**Picking, from crystals that contain lanthanum, a crystal with a chosen basal-plane phonon-limited resistivity at 300 K**

Using the unnamed code and r2SCAN, the basal-plane phonon-limited resistivity at 300 K of 13 crystals that contain lanthanum is calculated candidate by candidate until one reaches 20.72 μΩ cm within 1.00 μΩ cm. The Drude plasma energy of each candidate is known from earlier calculations and is listed in the table below.

```
candidate	structure	Drude plasma energy (eV)
LaSi2	I4_1/amd	5.0
LaRu2Ge2	I4/mmm	4.0
LaHfN2	R-3m	5.3
La3Sb2S	P-3m1	2.9
LaGa2	I4_1/amd	3.9
LaRh2Ge2	I4/mmm	4.1
LaZrN2	R-3m	5.4
LaAlGa	P-6m2	3.8
LaCo2Ge2	I4/mmm	3.8
LaAlSi	P-6m2	2.4
LaZnSi	P6_3/mmc	3.4
LaGa3Pt	I4mm	4.7
LaCu2	P6/mmm	5.3
```

Here we rely on earlier results for crystals that contain lanthanum, in which a higher Drude plasma energy mostly goes together with a lower basal-plane phonon-limited resistivity at 300 K. For LaGa3Pt, the first candidate, the result is 24.58 μΩ cm. Too high, then. Next is LaHfN2, whose Drude plasma energy of 5.3 eV is higher, and it yields 18.62 μΩ cm. Next, a linear estimate gives a Drude plasma energy of about 5.1 eV, and LaSi2, with 5.0 eV, is the closest candidate left. It gives 20.29 μΩ cm. Since this crystal meets the target, the search is complete after three runs.